# Tuning the maximum zone-centre phonon frequency without LO shift of Mg2Cd2SeS3 (Cmmm) by biaxial strain in the (010) plane

Aim: to find the biaxial strain in the (010) plane at which the maximum zone-centre phonon frequency without LO shift of Mg2Cd2SeS3 (Cmmm) reaches 275.2 cm⁻¹, within 0.6 cm⁻¹. Method: PBE calculations in VASP. Calculations can be carried out at the following settings only: -2, -1, 0, +1 and +2 %.

The first run is made at -1 % and gives 293.9 cm⁻¹. The result lies above the target. A single run cannot indicate the direction of change, so a second is made at +1 %, returning 275.2 cm⁻¹. This meets the target of 275.2 cm⁻¹: at +1 % the result is 275.2 cm⁻¹, after two runs in all.